Target: a substitution energy of 1.604 eV, within 0.200 eV. Candidates: 11 silicon-doped crystals. Method: r2SCAN in the unnamed code, one candidate per run.

From earlier calculations, the change in volume per atom is known for each candidate. The values are:

| candidate | crystal structure | defect | change in volume (%) |
|---|---|---|---|
| Cu2GeO4 | I4_1/amd | Si-doped, cell of 28 atoms | −1.000 |
| NbAlRu2 | Heusler | Si-doped, cell of 32 atoms | −0.600 |
| Ga4SbAsP2 | Amm2 | Si-doped, cell of 32 atoms | −0.337 |
| Sc6In2O | Fm-3m | Si-doped, cell of 36 atoms | −1.479 |
| AlPt | P2_13 | Si-doped, cell of 32 atoms | −0.225 |
| In2Ge2O7 | C2/m | Si-doped, cell of 33 atoms | −1.555 |
| GaInAsP | I2_12_12_1 | Si-doped, cell of 32 atoms | −0.174 |
| MgGa3Ni4 | R-3m | Si-doped, cell of 32 atoms | −0.370 |
| ZnSnP2 | I-42d | Si-doped, cell of 32 atoms | 0.329 |
| AlGa5As3P3 | Pm | Si-doped, cell of 24 atoms | −0.105 |
| ThRu2Ge2 | I4/mmm | Si-doped, cell of 25 atoms | −0.546 |

The choice of the next candidate follows a trend from earlier results for silicon-doped crystals: where the change in volume per atom is larger, the substitution energy is mostly higher as well.

1. The search starts with Si-doped Cu2GeO4, which gives −3.333 eV.
2. Since the value is below the target, the search moves to a larger change in volume per atom. Si-doped AlGa5As3P3, at −0.105 %, yields 1.923 eV.
3. A straight line through the two latest results gives a change in volume per atom of about −0.159 %. Si-doped GaInAsP comes nearest with −0.174 %, and its result is 1.753 eV.

This crystal is the one sought, and the search stops after three runs.